We want to know at what pressure the density of WO3 (P6/mmm) comes to 6.18 g/cm³, give or take 0.01 g/cm³. To find out, we run MACE-MPA-0 in MACE. The settings we are able to run are 0, 1.5, 3 and 6 GPa, and no others.

Starting at 0 GPa, we obtain 6.13 g/cm³. The result so far is too low. Since pressure raises the density, the next run uses 3 GPa, which gives 6.24 g/cm³. A straight line through the last two runs reaches the target at about 1.4 GPa. The nearest setting available is 1.5 GPa, which gives 6.19 g/cm³. That falls within the tolerance, so the search is finished.